Adjustment of the volume per atom of CoCuSiGe (Pm) by variation of strain along [010] under uniaxial stress

The target is a volume per atom of 12.825 Å³ ± 0.004 Å³ for CoCuSiGe (Pm). The strain along [010] under uniaxial stress is varied, and each setting is evaluated with PBEsol in VASP. Calculations are available only at -1.6, -0.8, 0, +0.8 and +1.6 %.

The search was started at 0 %, where a value of 12.870 Å³ was obtained.

It is known that stretching a crystal usually gives it more volume. Because the current value is too high, -1.6 % was chosen next, and it yielded 12.827 Å³. This lies within the tolerance, and the search was completed.